The question was which of 11 crystals with the wurtzite structure would reach a band gap of 1.1 eV, to within 0.1 eV. To answer it, the band gap was calculated for one candidate after another with r2SCAN+D3(BJ), using GPAW 26.7.0. For the geometry, structures that had previously been relaxed with PBEsol were used. For all candidates, the mean atomic mass was already available, as shown in the table.

| candidate | mean atomic mass (u) |
|---|---|
| GaP | 50.3 |
| CdSe | 95.7 |
| AlAs | 51.0 |
| CdS | 72.2 |
| AlSb | 74.4 |
| InSb | 118.3 |
| ZnTe | 96.5 |
| InP | 72.9 |
| AlN | 20.5 |
| CdTe | 120.0 |
| GaN | 41.9 |

Among crystals with the wurtzite structure, a higher mean atomic mass had mostly come with a smaller band gap in earlier results, so this trend was followed when picking candidates. For the first candidate, InSb, the band gap was 0.2 eV. To bring the value up, a candidate with a lower mean atomic mass was needed. The choice was CdSe, at 95.7 u, and its result was 1.1 eV. This matched the target of 1.1 eV, and the search was stopped.